The task: find the biaxial strain in the (001) plane at which Al2Cu (C2/m) has an in-plane stress of 1.23 GPa, to within 0.10 GPa. We compute with PBE in VASP. Only -1, -0.5, +0.5 and +1 % are available as settings for the runs.

The first run, at −1 %, gives −1.42 GPa. The current result is too low. We use the fact that more stretching needs more tensile stress and choose +0.5 % as the next setting. This run gives 0.64 GPa. Through the last two results, a straight line hits the target near +0.93 %. At +1 %, the nearest setting we can use, we get 1.26 GPa. This matches the target 1.23 GPa within the tolerance, so no further run is needed. The search uses three runs.

The following table collects the runs in the sequence in which they are carried out.

| strain (%) | in-plane stress (GPa) |
|---|---|
| −1 | −1.42 |
| 0.5 | 0.64 |
| 1 | 1.26 |